For CdSe (zinc blende), the band gap is to be brought to 0.93 eV within 0.03 eV by choosing the share of Cd replaced by Zn. Runs use PBE in VASP. No setting other than 0, 25, 50, 75 and 100 % can be run.

First run at 50 %: the result is 0.69 eV.

This falls short, but a single run gives no direction. A second run, at 75 %, gives 0.91 eV. That meets the target of 0.93 eV within the tolerance, so no further runs are needed.